Finding the biaxial strain in the (111) plane that gives HfV2O7 (Pa-3) a chosen band gap

Which biaxial strain in the (111) plane gives HfV2O7 (Pa-3) a band gap of 4.056 eV, within 0.005 eV? To find out, we calculate the band gap with HSE06 in VASP at several settings. Before these calculations, the structures were relaxed with a different method, PBEsol. We can carry out runs at 0, +0.8, +1.6 and +2.4 % and at no other settings.

The first run, at +1.6 %, gives 4.002 eV. We are below the target, and one run cannot show the way. A second run, at +2.4 %, gives 3.958 eV. A linear estimate from the last two runs puts the target near +0.62 %. The nearest setting we can use is +0.8 %, and it gives 4.036 eV. The result has moved towards the target without reaching it, so we go further, to 0 %, and find 4.059 eV. That is close enough to the target of 4.056 eV, so we stop.